Target Fermi velocity search across crystals that contain zirconium

Which of 12 crystals that contain zirconium reaches a Fermi velocity of 6.576 ×10⁵ m/s, within 0.200 ×10⁵ m/s? We compute candidates one by one using PBEsol in VASP 6.6.1.

Earlier calculations give the volume per atom for each candidate, listed in the table below.

| candidate | structure | volume per atom (Å³) |
|---|---|---|
| Zr2AlN | R-3m | 16.122 |
| ZrHfB2 | P4/mmm | 14.054 |
| ZrTi2C | Cmmm | 15.436 |
| ZrTiSi2 | P2/m | 15.841 |
| ZrTaZnPd | P4mm | 16.921 |
| Zr2ZnPd | Heusler | 18.119 |
| Y2ZrNb | Pmm2 | 24.309 |
| ZrInCu2 | Heusler | 15.974 |
| ZrAg2 | I4/mmm | 18.286 |
| ZrNb | P2_1/m | 19.600 |
| ZrAg | CsCl type | 19.516 |
| ZrTiN2 | R-3m | 10.571 |

Among crystals that contain zirconium, a larger volume per atom mostly goes with a lower Fermi velocity, according to earlier results. The search uses this to pick candidates. Starting candidate Zr2ZnPd. Result: 2.753 ×10⁵ m/s. Below target, so a smaller volume per atom is next: ZrTiN2 (10.571 Å³) gives 6.879 ×10⁵ m/s. Too high. We pick ZrHfB2 with a larger volume per atom of 14.054 Å³ and obtain 6.578 ×10⁵ m/s. This crystal is the one the search looks for, so it stops here.